The question here is which of 10 crystals that contain molybdenum has a minimum direct gap of 3.2 eV, within 0.1 eV. We calculate the minimum direct gap one candidate at a time with PBE in FLEUR. The crystal structures were relaxed beforehand with PBEsol, and these calculations start from those structures. For every candidate we already know the mean atomic mass, listed below.

```
candidate          mean atomic mass (u)
In6MoO12 (R-3)                     51.4
Sr2CaMoO6 (Fm-3m)                  40.7
KAlMo2O8 (P-3m1)                   32.2
MoSn2 (P6_222)                    111.1
Li2ZrMoO6 (R3)                     29.7
Ba2CaMoO6 (Fm-3m)                  50.7
CaMoPb2O6 (Fm-3m)                  64.6
Ba2ZnMoO6 (Fm-3m)                  53.2
HfFe2MoSb2 (R3m)                  104.9
Li2HfMoO6 (R3)                     38.4
```

For crystals that contain molybdenum, earlier results suggest that a higher mean atomic mass mostly goes with a smaller minimum direct gap. That tells us which candidate to try.

We begin with HfFe2MoSb2. The calculation gives 0.5 eV. As the result falls short of the target, Sr2CaMoO6, with a lower mean atomic mass of 40.7 u, is calculated next and gives 2.2 eV. This is below the target. The next crystal is Li2ZrMoO6, whose mean atomic mass of 29.7 u is lower. It gives 3.2 eV. So this crystal is the one we wanted, and we are done.